# Candidates from crystals that contain selenium with a required lattice thermal conductivity at 300 K

Among 13 crystals that contain selenium, one with a lattice thermal conductivity at 300 K of 6.87 W/(m K) (tolerance 0.40 W/(m K)) is sought. Candidates are calculated one after the other with PET-OMat-S in UPET. The table below gives the transverse speed of sound of the candidates, as obtained in earlier calculations.

| candidate | structure | transverse speed of sound (km/s) |
|---|---|---|
| ZnCdSeS | P3m1 | 2.075 |
| RbBiSe2 | R-3m | 1.793 |
| Al4CdAs4Se | R3m | 2.886 |
| Cd3HgTe2Se2 | P3m1 | 1.534 |
| Li8SeS3 | Pm-3m | 3.871 |
| ZnCd5Te4Se2 | P3m1 | 1.649 |
| Cd4SeS3 | P-43m | 1.902 |
| MgCdSeS | P3m1 | 2.068 |
| Cd3TeSeS | Imm2 | 1.707 |
| In2Se2S | Imm2 | 1.630 |
| Cd5Te4Se | R3m | 1.574 |
| Zn5TeSeS3 | R3m | 2.439 |
| ZnCd2Te2Se | I-4m2 | 1.698 |

Among crystals that contain selenium, a higher transverse speed of sound has mostly gone together with a higher lattice thermal conductivity at 300 K in earlier results. The search uses this as a guide. A first calculation, for Al4CdAs4Se, yields 13.34 W/(m K). To bring the value down, we go to a lower transverse speed of sound. The candidate RbBiSe2, at 1.793 km/s, gives 1.16 W/(m K). A straight line through the last two results places the target at a transverse speed of sound of about 2.305 km/s. The closest remaining candidate is Zn5TeSeS3 (2.439 km/s), which gives 6.84 W/(m K). The search ends with Zn5TeSeS3, whose result of 6.84 W/(m K) meets the target after three runs.